Among 9 crystals that contain hydrogen, the workflow searches for one with a transverse speed of sound of 2.48 km/s within 0.03 km/s. The transverse speed of sound is obtained from SevenNet-l3i5 calculations in SevenNet 0.13.0, one candidate at a time.

The following table gives the mean atomic mass of every candidate, which is known in advance.

```json
[
  {"candidate": "MgTeH2O5", "structure": "C2/c", "mean atomic mass (u)": 26},
  {"candidate": "NaSb3H2O9", "structure": "P-1", "mean atomic mass (u)": 36},
  {"candidate": "HgGeH6", "structure": "Fm-3m", "mean atomic mass (u)": 35},
  {"candidate": "Na4InBH8Cl2O8", "structure": "P-4m2", "mean atomic mass (u)": 18},
  {"candidate": "ZrH2", "structure": "I4/mmm", "mean atomic mass (u)": 31},
  {"candidate": "AgHF2", "structure": "R-3m", "mean atomic mass (u)": 37},
  {"candidate": "Na2HCl", "structure": "R-3m", "mean atomic mass (u)": 21},
  {"candidate": "KBe2BH2O3", "structure": "R32", "mean atomic mass (u)": 13},
  {"candidate": "ZnGeH6", "structure": "R-3", "mean atomic mass (u)": 18}
]
```

Among crystals that contain hydrogen, a higher mean atomic mass has mostly gone with a lower transverse speed of sound in earlier results. This trend guides the choice of candidates.

The first candidate is Na4InBH8Cl2O8, with a calculated transverse speed of sound of 2.59 km/s. The result is above the target. The search therefore moves to a crystal with a higher mean atomic mass, MgTeH2O5 (26 u), which gives 2.50 km/s. The target of 2.48 km/s is met by MgTeH2O5, with a calculated value of 2.50 km/s.